My aim in this section is to find the biaxial strain in the (110) plane at which ZnSnP2 (I-42d) attains a band gap of 0.739 eV, to within 0.020 eV. The calculations were done with SG4, using VASP. The available data are limited to the settings 0, +1, +2 and +3 %.

The run at +3 %, with which I began, gives 0.419 eV.

I began at one end of the range of settings, and the result there was too low. All remaining candidates lie on the opposite side, so the second run uses +2 %. It gives 0.578 eV.

Drawing a straight line through the two most recent points, I expect the target at about +1.0 %. The nearest setting I can use is +1 %, giving 0.735 eV.

With this result inside the tolerance, no further runs are needed. The search took three runs.